**A target effective hole mass among crystals of space group C2/c**

Among 8 crystals of space group C2/c, we look for an effective hole mass of 1.90 mₑ, within 0.10 mₑ. Calculations with r2SCAN in GPAW 26.7.0 handle one candidate at a time. The band gap of every candidate is known from previous calculations. Here they are.

| candidate | band gap (eV) |
|---|---|
| MgTi2ZnO6 | 3.98 |
| Sc3InN4 | 1.46 |
| Ta2O5 | 3.62 |
| LaNbS4 | 0.81 |
| Hf2N2O | 2.51 |
| CsGaS2 | 3.76 |
| SiGe | 0.74 |
| YSc2N3 | 0.45 |

In earlier results for crystals of space group C2/c, those with a larger band gap mostly had a larger effective hole mass. This rule shapes which candidate comes next.

First up is Sc3InN4, with a result of 0.61 mₑ. This is below the target. A candidate with a larger band gap should help, and Hf2N2O has one, at 2.51 eV. Its result is 0.75 mₑ. The result falls short. We turn to a crystal with a larger band gap: Ta2O5, at 3.62 eV. Its result is 3.85 mₑ. Here the search comes to an end. The results and the guiding rule suggest that the band gap of the wanted crystal lies between 2.51 eV and 3.62 eV. Every untried candidate lies outside that range. The best result, 0.75 mₑ, belonged to Hf2N2O. That closes the search after three runs.